Among 12 crystals that contain tantalum, one with an effective hole mass within 0.07 mₑ of 2.54 mₑ is sought. Calculations with r2SCAN+rVV10 in VASP are run for one candidate at a time. Each candidate's minimum direct gap comes from earlier calculations and is shown in the following table.

| candidate | minimum direct gap (eV) |
|---|---|
| K2TaNbO6 (C2) | 4.29 |
| TaGaC2 (P6_3mc) | 1.49 |
| ScTaSn2O6 (Pmm2) | 2.39 |
| Ta2O5 (Cmmm) | 3.28 |
| NaLiTa2O6 (Amm2) | 3.38 |
| Na2TaNbO6 (C2) | 4.40 |
| TaFeSb (half-Heusler) | 1.73 |
| HfTa2GeO8 (Pmm2) | 1.48 |
| TaBiC2 (P6_3mc) | 1.63 |
| Ta2O5 (Cm) | 3.65 |
| TaAgO3 (R-3c) | 2.29 |
| TaTl3O4 (I-43m) | 3.11 |

The choice of candidates follows a pattern seen in earlier results for crystals that contain tantalum: a larger minimum direct gap mostly comes with a larger effective hole mass. Starting with Ta2O5 (Cmmm), the calculation gives 2.09 mₑ. With the result too low, K2TaNbO6 follows, having a larger minimum direct gap of 4.29 eV. It gives 1.69 mₑ. This does not fit the rule of thumb: the result for K2TaNbO6 is further from the target, showing that minimum direct gap alone does not settle it. The search continues. Since the value is below the target, a candidate with a larger minimum direct gap is chosen: Na2TaNbO6, at 4.40 eV. Its result is 2.54 mₑ. That makes it the crystal sought, and the search stops after three runs.